This page tracks a search through 10 films that contain zinc for a band gap of 1.72 eV within 0.07 eV, with each candidate calculated separately in VASP at the PBEsol level.

From previous calculations we already know the mean nearest-neighbour distance of each candidate. These values are listed here.

| candidate | crystal structure | film | mean nearest-neighbour distance (Å) |
|---|---|---|---|
| ZnNi2Cu(110) | Heusler | 8.0 Å | 2.42 |
| ZnHgSeS(11-20) | R3m | 4.1 Å | 2.34 |
| Zn2GaNi4Pb(110) | – | 8 Å, Pb at the surface | 2.44 |
| ZnSnTe2(001) | – | 13 Å, Zn at the surface | 2.79 |
| CeZnSbO(100) | P4/nmm | 4.1 Å | 2.42 |
| BaZnO2(10-10) | P3_121 | 11.9 Å | 2.07 |
| HfZn2SnO6(010) | P2_1/c | 10.7 Å | 1.98 |
| Hf3ZnGe2(101) | – | 8 Å, Zn at the surface | 2.68 |
| MgZnHgTe3(100) | Imm2 | 6.7 Å | 2.69 |
| BaZn2As2(101) | I4/mmm | 7.8 Å | 2.64 |

For films that contain zinc, earlier results suggest that the mean nearest-neighbour distance and the band gap mostly move in opposite directions, so those with a larger mean nearest-neighbour distance tend to have a smaller band gap. This guides the choice.

1. For MgZnHgTe3(100), the first candidate, the calculation yields 1.27 eV.
2. Below target. A candidate with a smaller mean nearest-neighbour distance is taken: BaZn2As2(101), mean nearest-neighbour distance = 2.64 Å, giving 0.61 eV.
3. For BaZn2As2(101) the result went away from the target despite its mean nearest-neighbour distance, a reminder that the rule of thumb is only rough. The search continues. Because the result is too low, we choose ZnHgSeS(11-20) next, whose mean nearest-neighbour distance of 2.34 Å is smaller. Its value is 1.73 eV.

This crystal meets the tolerance, and the search closes after three runs.